I want to know at which biaxial strain in the (010) plane the density of La2IrSn4 (Amm2) reaches 8.31 g/cm³, within 0.01 g/cm³. I answer this with PBEsol calculations in VASP 6.6.1. The available runs cover 0, +1, +2 and +3 % and nothing in between.

At +2 % the result is 8.40 g/cm³. With the value too high, I used what is known from physics: stretching a crystal usually lowers its density. That pointed me to +3 %, and the run gave 8.30 g/cm³. This lies close enough to the target of 8.31 g/cm³, and I stopped after two runs. Between the runs, the interpolated setting for exactly 8.31 g/cm³ is about +2.90 %.